Calculations with LDA in ABINIT are used to find out at which pressure the mean nearest-neighbour distance of TiOF2 (P4/mmm) equals 1.8584 Å, to within 0.0010 Å. No run can be made at settings other than 0, 1.5, 3, 4.5 and 6 GPa.

The search starts at 0 GPa, where the result is 1.8715 Å. So far the value is too high. It is known that pressure usually brings the atoms closer together, and this points to 1.5 GPa as the next setting. The run there returns 1.8659 Å.

A linear estimate from the last two results places the target near 3.5 GPa. The next run is therefore at 3 GPa, the closest setting available, and it gives 1.8605 Å. Since the result moved toward the target but fell short, the next setting is 4.5 GPa, further in the same direction. It gives 1.8553 Å. Since 3 GPa and 4.5 GPa are neighbours among the available settings and their results bracket 1.8584 Å without either being within the tolerance, no setting satisfies the search. The best available is 3 GPa, at 1.8605 Å. Linear interpolation gives about 3.6 GPa for the target.